Picking out a crystal with the right transverse speed of sound from crystals of space group Im-3m

Here we search among 12 crystals of space group Im-3m for a transverse speed of sound of 1.8 km/s. A result within 0.1 km/s counts as a match. We calculate the candidates one after another with PET-MAD-S 1.6 in UPET. The following table gives the mean atomic mass of each candidate. These values are known before the search begins.

| candidate | mean atomic mass (u) |
|---|---|
| Al3GaF12 | 24 |
| Cs3RbI4 | 124 |
| Al4Rh3Ru | 65 |
| AlGa3F12 | 29 |
| Mg4Ag3Au | 77 |
| Cs3RbBr4 | 100 |
| Cs3RbCl4 | 78 |
| CsRb3Au4 | 147 |
| Ta3W5 | 183 |
| Al4Co3Ru | 48 |
| La4Mg3Zn | 87 |
| MgSc3Ag4 | 74 |

Among crystals of space group Im-3m, a higher mean atomic mass mostly goes together with a lower transverse speed of sound, as earlier results show. This gives us a useful hint for choosing the next candidate.

We start with Al3GaF12, whose transverse speed of sound comes out as 4.8 km/s.

To bring the value down, a crystal with a higher mean atomic mass is needed. Cs3RbI4, with a mean atomic mass of 124 u, gives 1.4 km/s.

If we draw a straight line through the last two results, it reaches the target at a mean atomic mass of roughly 112 u. The closest remaining candidate is Cs3RbBr4 (100 u), which gives 1.5 km/s.

A straight line through the last two results puts the target at a mean atomic mass of about 28 u. Of the candidates left, AlGa3F12 comes nearest, with 29 u, and it gives 4.2 km/s.

A linear estimate from the last two results suggests a mean atomic mass of about 92 u. Among the crystals still left, La4Mg3Zn is nearest, at 87 u. Its result is 1.8 km/s.

This matches the target of 1.8 km/s, so this crystal is the one we were looking for. The search took five runs.